We seek the strain along [001] under uniaxial stress at which the uniaxial stress of GeSn5N8 (F-43m) reaches 3.270 GPa within 0.600 GPa, using calculations with PBEsol in VASP 6.6.1. The accessible settings are limited to -3, -1.5, +1.5 and +3 %.

We start at −1.5 %, which gives −3.004 GPa. As more stretching needs more tensile stress and the result so far is too low, the search moves to +1.5 %, giving 3.019 GPa. The result matches the target of 3.270 GPa within tolerance, and no further runs are needed.